We have 9 crystals of three elements and want one with an estimated Vickers hardness of 4.28 GPa, give or take 0.10 GPa. Each candidate gets its own MACE-MPA-0 calculation in MACE 0.3.16.

The following table collects the bulk modulus of each candidate, as known from earlier calculations.

| candidate | structure | bulk modulus (GPa) |
|---|---|---|
| GaIn2As3 | Cm | 53.5 |
| Al2SbAs | P-4m2 | 60.3 |
| GaB3P4 | P-43m | 121.5 |
| GaIn3As4 | P3m1 | 52.7 |
| Al3Ga4As7 | Cm | 72.9 |
| Ga2PN | P-4m2 | 80.0 |
| Al3AsP2 | Imm2 | 93.5 |
| Ge3Sn3N8 | P-6 | 120.9 |
| In6As5P | Pm | 55.4 |

Among crystals of three elements, a higher bulk modulus mostly goes with a higher estimated Vickers hardness, according to earlier results. The search uses this to pick its next candidate.

We begin with GaIn2As3, which gives 3.72 GPa. The result falls short. The next candidate, Al2SbAs, has a higher bulk modulus of 60.3 GPa and yields 4.27 GPa. That matches the target of 4.28 GPa, and the search ends after two runs.